At which strain along [001] under uniaxial stress does the volume per atom of Si4Ge5Sn (Cm) reach 24.34 Å³, within 0.04 Å³? Calculations with GFN1-xTB in tblite 0.8.0 answer this. The calculations are limited to 0, +1.5, +3 and +4.5 %.

Starting at +1.5 %, we obtain 24.08 Å³. With the value too low and given that stretching a crystal usually gives it more volume, the search continues at +3 %: 24.26 Å³. Still short of the target after the last step, we go further to +4.5 %, which yields 24.46 Å³. Neither +3 % nor +4.5 %, which are neighbours among the available settings, gives a result within tolerance, although 24.34 Å³ lies between the two. The nearest result is 24.26 Å³, from +3 %. Interpolating linearly gives about +3.6 %.